This section reports on a search among 10 crystals that contain gallium for one with a mean nearest-neighbour distance of 2.38 Å, with a tolerance of 0.02 Å. Each candidate is calculated in turn with PBEsol in the unnamed code. The known values of mean atomic mass for the candidates are collected in the table below.

| candidate | structure | mean atomic mass (u) |
|---|---|---|
| Al3Ga2InP6 | P31m | 43.42 |
| Lu2AlGaO6 | R3 | 54.26 |
| Ba2GaOsO6 | Fm-3m | 63.06 |
| GaAu6Sb | Pmm2 | 171.66 |
| Ga2InSbAs2 | Imm2 | 87.64 |
| Al3Ga2InAs5P | Cm | 61.73 |
| AlGa2InO6 | R3 | 37.72 |
| Ga4B2Sb3As3 | P3m1 | 74.21 |
| Al4GaB7N12 | P3m1 | 17.56 |
| ZnGa2Ni | P-3m1 | 65.88 |

For crystals that contain gallium, a higher mean atomic mass has mostly been accompanied by a larger mean nearest-neighbour distance in earlier results. This relation is used to direct the search.

1. The search started from Ga2InSbAs2, for which the calculated mean nearest-neighbour distance is 2.52 Å.
2. Because the result is too high, a candidate with a lower mean atomic mass followed, namely Ga4B2Sb3As3 with 74.21 u. The calculated value is 2.38 Å.

As this agrees with the target of 2.38 Å, the crystal in question is the one sought, found after two runs.